### Finding the biaxial strain in the (0001) plane at which Se (P3_221) reached a chosen volume per atom

For Se (P3_221), the biaxial strain in the (0001) plane was varied to bring the volume per atom to 24.167 Å³, within 0.040 Å³. Each run was a PBE+D3(BJ) calculation in VASP 6.6.1. Calculations could be done only for the settings -1, -0.5, 0, +0.5 and +1 %, and no values between or beyond these were available.

The search began at 0 %, with a result of 24.448 Å³.

At this point the value was too high. From physics, stretching a crystal usually gives it more volume. Following this, -1 % was run next and gave 24.100 Å³.

With the target between the results at -1 % and 0 %, the next setting was -0.5 %, between those two. The run gave 24.276 Å³.

In the end no available setting worked. The target, 24.167 Å³, was between the values from -1 % and -0.5 %, and both missed the tolerance. The best of these was -1 % at 24.100 Å³. A linear fit between the two results suggested about -0.81 %.